# Selecting from films that contain strontium by ionisation energy

There are 13 candidates, all of them films that contain strontium. We want one with an ionisation energy of 7.543 eV, accurate to 0.100 eV. The calculations use HSE06@PBE, run in GPAW. The geometries used here come from an earlier relaxation with PBE.

Earlier calculations provide one number per candidate, the band gap. The table shows them.

```
candidate             crystal structure                     film  band gap (eV)
SrBr2(100)                         Pnma                   17.3 Å            5.5
Sr3Cd3Ge3Te8Se4(100)                  –  13 Å, Se at the surface            1.3
BaSrCl4(110)                          –  10 Å, Sr at the surface            5.8
Sr4As2O(100)                     I4/mmm                    9.7 Å            1.1
Sr2ZrHfO6(001)                   P2_1/c                    8.8 Å            5.1
Sr2MgB2O6(100)                     C2/m                   12.0 Å            4.8
SrI2(100)                          Pnma                    6.3 Å            4.9
SrH2(111)                      fluorite                   13.5 Å            2.3
SrAgSeF(100)                     P4/nmm                   10.5 Å            1.6
BaSr2MgO4(11-20)                      –   8 Å, Mg at the surface            3.0
SrF2(111)                      fluorite                   10.1 Å            8.3
SrCdGeTe4(100)                        –  13 Å, Te at the surface            1.1
SrPbF4(11-20)                      R-3m                    8.4 Å            6.3
```

Earlier results give us a guide for films that contain strontium. The band gap and the ionisation energy mostly rise together in them. So a larger band gap points to a higher ionisation energy.

1. First we take BaSrCl4(110). Its ionisation energy is 7.390 eV.
2. That value is too low. A larger band gap should help, so we try SrPbF4(11-20) (6.3 eV). The result is 7.478 eV.

The tolerance is met. We have found the crystal after two runs.